### Finding a crystal with a given band gap among crystals that contain selenium

Which of 14 crystals that contain selenium has a band gap of 3.087 eV, within 0.200 eV? To answer this, mBJ calculations are run in VASP on one candidate after another. Structural relaxation had been carried out with PBEsol before the properties were calculated. Each candidate's mean atomic mass is known from the outset and is listed below.

```
candidate          mean atomic mass (u)
Na4SeS (P4/mmm)                    33.8
ZnHgTeSe (Pmm2)                   118.1
TeSe2 (C2)                         95.2
Ge3SnSe4 (Pm)                      81.6
CsHSeO4 (P2_1/c)                   39.6
ZnCd3Se2S2 (P3m1)                  78.1
CdSe (wurtzite)                    95.7
GeSnSe2S2 (C2)                     68.9
Hg2SeS (Cm)                       128.1
MgZn4SeS4 (R3m)                    49.3
KInH2Se2 (Pm)                      52.3
In3Ag5Se4 (Cm)                    100.0
Zn2SeS (Cm)                        60.4
Ta3VSe10 (P-4)                     98.8
```

Among crystals that contain selenium, earlier results show that those with a higher mean atomic mass mostly have a smaller band gap. This trend guided the choice of candidates. The first candidate is KInH2Se2, and its band gap comes out as 0.357 eV. The value falls short of the target, and the search therefore moves to a lower mean atomic mass. For Na4SeS, with a mean atomic mass of 33.8 u, the result is 4.571 eV. The last two results define a straight line that reaches the target at a mean atomic mass of about 40.3 u. Of the candidates not yet calculated, CsHSeO4 (39.6 u) is closest, and its result is 6.318 eV. With CsHSeO4, the result moved in the direction opposite to the one suggested by the mean atomic mass. The rule of thumb is thus only approximate, and the search proceeds. With the result too high, MgZn4SeS4 is chosen next for its higher mean atomic mass of 49.3 u. It gives 3.156 eV. This value meets the target within the tolerance, so this crystal is the one being looked for.